Using PBE in CP2K, the band gap is calculated candidate by candidate until one of the 10 crystals of space group I4/mmm that contain nitrogen comes within 0.030 eV of 0.498 eV.

Earlier calculations give the volume per atom for every candidate, as listed here.

```
candidate  volume per atom (Å³)
Y2GaN3                     13.6
Zr3CN2                     12.4
Y2AlN3                     13.3
ZrCr2N3                    10.3
Hf2N2O                     17.1
Sr2TiN2F2                  15.3
Hf4TiN5                    11.3
Y2InN3                     14.4
Y2ScAlN4                   12.8
ZrHf2CN2                   12.0
```

For crystals of space group I4/mmm that contain nitrogen, earlier results suggest that the band gap is mostly larger where the volume per atom is larger. Candidates are chosen with this in mind. First in line is ZrCr2N3, with a band gap of 0.000 eV. The result falls short of the target. Moving to a larger volume per atom, the next candidate is Zr3CN2 (12.4 Å³), which gives 0.000 eV. Since the value is below the target, a candidate with a larger volume per atom is chosen: Y2GaN3, at 13.6 Å³. Its result is 0.753 eV. By a linear estimate from the last two results, the target corresponds to a volume per atom of about 13.2 Å³. Among those left, Y2AlN3 is nearest with 13.3 Å³. It gives 0.510 eV. The search ends here, since this crystal meets the target of 0.498 eV.